This entry searches 14 films that contain silver for one with a surface energy of 1.30 J/m², within 0.03 J/m². Each candidate is calculated in turn with EAM in LAMMPS.

Earlier calculations already give the mean nearest-neighbour distance for every candidate, as listed here.

\begin{tabular}{lrrr}
\hline
candidate & crystal structure & film & mean nearest-neighbour distance (Å) \\
\hline
Al5Ag(100) & C2/m & 14.0 Å & 2.829 \\
AgAu5(110) & C2/m & 8.2 Å & 2.713 \\
Cu4Ag3Pt(11-20) & R3m & 6.8 Å & 2.583 \\
AgAu2Pt3(010) & Amm2 & 6.9 Å & 2.650 \\
Ag3Au2(10-11) & R-3m & 9.9 Å & 2.775 \\
AgAu(101) & P4/mmm & 11.7 Å & 2.782 \\
Co3Ag(100) & I4/mmm & 3.7 Å & 2.521 \\
Ag3Au(0001) & P6\_3/mmc & 9.4 Å & 2.822 \\
AlAg8(100) & I4/mmm & 17.1 Å & 2.847 \\
Al5Ag2(11-20) & R-3m & 7.2 Å & 2.783 \\
AgPt(11-20) & R-3m & 8.3 Å & 2.655 \\
NiAg(11-20) & WC type & 4.0 Å & 2.542 \\
Ag6Au(11-20) & R-3 & 11.4 Å & 2.803 \\
TiAg(100) & P4/nmm & 10.2 Å & 2.852 \\
\hline
\end{tabular}

Among films that contain silver, a larger mean nearest-neighbour distance has mostly gone with a lower surface energy in earlier results. That is a useful guide for picking the next candidate.

Starting with Ag6Au(11-20), the calculation gives 1.11 J/m². Too low. Moving to a smaller mean nearest-neighbour distance, the next choice is AgAu5(110) (2.713 Å), which yields 1.18 J/m². A linear estimate based on the last two results gives a mean nearest-neighbour distance of about 2.559 Å. Since NiAg(11-20) is nearest among those left, at 2.542 Å, it is calculated next and gives 1.31 J/m². This crystal is within the tolerance, and the search is complete.